We seek the strain along [0001] under uniaxial stress that brings the Poisson's ratio of AlInAs2 (R3m) to 0.292, within 0.001, using PBEsol calculations in Quantum ESPRESSO 7.5. Only the settings -3, -2, -1 and 0 % are available for calculation.

Starting at 0 %: 0.283. The starting setting was at one end of the range, and it fell short. Hence only settings on the opposite side are left, and -2 % is tried next, giving 0.292. This is within the tolerance, and the search ends.